Our task is to find the share of Ga replaced by Al that brings the longitudinal speed of sound of GaSb (zinc blende) to 4.026 km/s, within 0.030 km/s. Each trial is a calculation with PET-OMAD-S, run in UPET 0.3.1. Only a fixed set of settings can be run: 0, 25, 50, 75 and 100 %.

At 100 %, the starting point, the value comes out as 4.521 km/s. The first setting tried was the outermost one available. The value it produced was too high. Only one direction is left open. The next run uses 75 % and returns 4.322 km/s. That step brought us closer but did not reach the target. We go on to 50 % and obtain 4.165 km/s. A linear estimate from the last two runs puts the target at about 28 %. The closest setting we can use is 25 %, and it gives 4.014 km/s. This meets the target of 4.026 km/s within the tolerance. The search took four runs.